For CoNiCu2 (P3m1), the mean nearest-neighbour distance should come to 2.442 Å, within 0.002 Å, and the task is to find the biaxial strain in the (0001) plane that does this. Calculations are made with PET-OMat-S in UPET. For reference, the settings that can be run are -2.4, -1.6, -0.8 and 0 %. Values in between cannot be computed directly.

At 0 % the result is 2.482 Å. The value so far is too high. Since stretching a crystal usually moves its atoms apart, the next run moves to -0.8 %, which gives 2.470 Å. The straight line through the two latest points crosses the target at roughly -2.67 %. At -2.4 %, the nearest setting, the value is 2.442 Å. This meets the target of 2.442 Å within the tolerance, which ends the search.